### A worked example: screening crystals of space group P-4m2 by Debye temperature

Here we search among 12 crystals of space group P-4m2 for a Debye temperature of 468.99 K. A result within 20.00 K counts as a match. We calculate the candidates one after another with PBEsol in VASP. Before we start, it helps to look at the known mean atomic mass of each candidate, listed below.

```
candidate   mean atomic mass (u)
TiSi3C4                       23
In2PN                         69
AlBAs2                        47
Si3Sn                         51
LiAgSnN2                      52
Be2TeSe                       56
ZrTiCo2As2                    68
Zr2GaSb3                     103
Ge3Sn                         84
Zn2TeSe                       84
Cd2TeS                        96
TiAlN2                        26
```

Earlier calculations on crystals of space group P-4m2 show a trend that guides our choice: crystals of this kind with a higher mean atomic mass mostly have a lower Debye temperature.

We begin the search with TiSi3C4. The result is 788.75 K. To bring the value down, a crystal with a higher mean atomic mass is needed. In2PN, with a mean atomic mass of 69 u, gives 306.87 K. Too low, so next comes AlBAs2 with a lower mean atomic mass of 47 u, giving 474.97 K. The result for AlBAs2, 474.97 K, meets the target of 468.99 K. The search is finished after three runs.